### Screening of crystals that contain indium for a given band gap

Calculations with mBJ in VASP 6.6.1 are made for one candidate at a time to find which of 8 crystals that contain indium has a band gap of 1.71 eV to within 0.05 eV. The geometries were taken from a previous relaxation with PBE. The known mean atomic mass of each candidate is listed below.

```
candidate	mean atomic mass (u)
YSc2InN4 (I-4m2)	44
ScInCu2O4 (P2/m)	44
GaInO2 (P6_3/mmc)	54
In3BN4 (Pm)	51
Sc4GaInN6 (Pmmn)	37
AlGaInN3 (Cm)	42
AlGa3In2N6 (Pm)	46
Al2GaIn2P5 (Cm)	51
```

Among crystals that contain indium, a higher mean atomic mass has mostly gone with a smaller band gap in earlier results, and the search uses this to choose the next candidate.

First candidate: AlGaInN3. Calculated band gap: 2.25 eV.

Above target. The next candidate, AlGa3In2N6, has a higher mean atomic mass of 46 u and returns 1.52 eV.

The value falls short of the target. Next is YSc2InN4, which has a lower mean atomic mass (44 u). Result: 1.68 eV.

The value agrees with 1.71 eV within tolerance, which identifies this crystal as the one being searched for.